To identify which of 11 crystals that contain antimony had an effective hole mass of 1.24 mₑ within 0.04 mₑ, the candidates were calculated individually with PBEsol in VASP. Earlier calculations had already provided the band gap for each candidate, as shown below.

\begin{tabular}{lr}
\hline
candidate & band gap (eV) \\
\hline
Li2YSbTe2Se2 (P2/m) & 0.590 \\
AlGa3SbAsP2 (Aem2) & 0.436 \\
Zr2Co2BiSb (P-4m2) & 1.011 \\
Al3GaSb4 (P-43m) & 0.417 \\
Al3Ga2In2Sb7 (I-4m2) & 0.405 \\
Al3SbAsP (Imm2) & 0.996 \\
BaTaSbO6 (P312) & 2.706 \\
Al5In2Sb7 (I-4m2) & 0.830 \\
CaTiSb2S6 (R3) & 0.684 \\
Li12BiSb3 (Pm-3m) & 0.453 \\
CsMnSb (P4/nmm) & 0.597 \\
\hline
\end{tabular}

Among crystals that contain antimony, a larger band gap had been found mostly to go with a larger effective hole mass in earlier results. The search made use of this trend.

1. The first calculation, for Al5In2Sb7, yielded 0.13 mₑ.
2. Being too low, the result led to the choice of BaTaSbO6, a crystal with a larger band gap of 2.706 eV, which yielded 1.86 mₑ.
3. As the value exceeded the target, the next candidate was Zr2Co2BiSb, whose band gap was smaller at 1.011 eV. The result was 1.25 mₑ.

The crystal was therefore the one sought, and the search concluded.